At which biaxial strain in the (0001) plane would the mean nearest-neighbour distance of GaN (wurtzite) come to 1.9816 Å, within 0.0002 Å? We answered this with PBE runs in VASP. Runs were possible only at 0, +1.5, +3 and +4.5 %.

We started at 0 %, which gave 1.9677 Å.

Because stretching a crystal usually moves its atoms apart, and the value so far was too low, we moved to +1.5 %. It gave 1.9795 Å.

Moving further in the same direction, we ran at +3 % and obtained 1.9815 Å.

That result lay close enough to the target of 1.9816 Å, so no further runs were made.